The aim was a minimum direct gap of 5.218 eV for HfSiGe2O8 (P3), with a tolerance of 0.010 eV, reached by varying the biaxial strain in the (0001) plane. All runs were done in GPAW 26.7.0 at the HSE06@PBE level. The calculations used structures previously relaxed with PBE. Runs were available for -1.2, 0, +1.2 and +2.4 %, and only for these.

Starting at 0 %, the calculation returned 5.423 eV. Too high so far. The direction could not be told from one run, so a run at +1.2 % was added, which gave 5.331 eV. From the last two runs, a linear estimate placed the target near +2.7 %. Since +2.4 % was the closest available setting, it was used, giving 5.220 eV. The search ended here, since the result was within the tolerance.